The task: find among 12 films that contain titanium one whose density of states near the Fermi level is 0.45 states/eV per atom, within 0.03 states/eV per atom. I worked through the candidates one at a time with PBEsol in Quantum ESPRESSO. Here is the mean nearest-neighbour distance of each candidate, as found in earlier calculations.

| candidate | crystal structure | film | mean nearest-neighbour distance (Å) |
|---|---|---|---|
| Ti3Nb2N5(110) | I4/mmm | 4.3 Å | 2.0898 |
| TiTaAl3Co(010) | Amm2 | 3.7 Å | 2.4611 |
| TiN(001) | rock salt | 6.3 Å | 2.0413 |
| Zr2Ti2NbN5(010) | Immm | 4.4 Å | 2.1318 |
| HfTiNbC3(110) | I4mm | 4.5 Å | 2.1407 |
| HfTiN2(100) | C2/m | 13.9 Å | 2.0897 |
| TiNbAlC(10-10) | P-3m1 | 10.6 Å | 2.2693 |
| HfTi2N3(001) | Immm | 18.3 Å | 2.1069 |
| Ti2Mo3(100) | C2/m | 12.7 Å | 2.5758 |
| TiNi4Si2Ge(100) | – | 9 Å, Ti at the surface | 2.3364 |
| TiW2(001) | Fmmm | 6.7 Å | 2.6780 |
| Ti4Al2CN(10-10) | P-3m1 | 13.0 Å | 2.2323 |

In earlier results for films that contain titanium, a larger mean nearest-neighbour distance is mostly paired with a higher density of states near the Fermi level. I used that pattern to decide which candidate to try.

I started with TiN(001), which gives 0.39 states/eV per atom.

The result is below the target, so I picked Ti3Nb2N5(110), whose mean nearest-neighbour distance is larger at 2.0898 Å. It gives 0.61 states/eV per atom.

The linear estimate from the last two results is a mean nearest-neighbour distance of about 2.0545 Å. HfTiN2(100), with 2.0897 Å, is nearest among those left and gives 0.44 states/eV per atom.

That value is what I was looking for, so the search ends with this crystal.